Among 11 crystals of space group Pm, we look for one with a band gap of 1.50 eV, within 0.20 eV. The band gap is calculated with HSE06 using VASP, for one candidate after another. Before these calculations, the structures had been relaxed with another method, PBEsol.

We start from the mean atomic mass, which is known for all candidates. It is listed here:

| candidate | mean atomic mass (u) |
|---|---|
| CsRbGe2Cl6 | 57.63 |
| YSc4In3N8 | 45.33 |
| LaLu4Y3O12 | 64.87 |
| Ga3BAs2N2 | 49.73 |
| Al2GaInSe5S | 66.54 |
| Ga2Tl2Te2SeS | 114.30 |
| Si3Ge3N8 | 29.59 |
| Mg2HgTeSeS | 81.31 |
| Hg6Sn2TeSe7 | 132.58 |
| Al3Ga3In2N8 | 39.49 |
| Al4Ga3In3Sb10 | 93.96 |

In earlier results for crystals of space group Pm, the mean atomic mass and the band gap have mostly moved in opposite directions, so that a higher mean atomic mass usually means a smaller band gap. We follow this pattern when choosing the next candidate.

1. For the first candidate, Hg6Sn2TeSe7, the band gap is 0.00 eV.
2. As the value falls short of the target, a crystal with a lower mean atomic mass is chosen next. This is Ga2Tl2Te2SeS, at 114.30 u, and the result is 0.79 eV.
3. A straight line through the last two results puts the target at a mean atomic mass of about 97.87 u. Of the remaining candidates, Al4Ga3In3Sb10 comes nearest, with 93.96 u, and gives 1.03 eV.
4. Joining the last two results with a straight line points to a mean atomic mass near 54.13 u. The closest remaining candidate is CsRbGe2Cl6, at 57.63 u, which yields 4.66 eV.
5. A linear estimate from the two most recent results suggests a mean atomic mass of roughly 89.26 u. The closest candidate left is Mg2HgTeSeS, at 81.31 u, which yields 1.43 eV.

That is close enough to 1.50 eV, and the search ends with this crystal.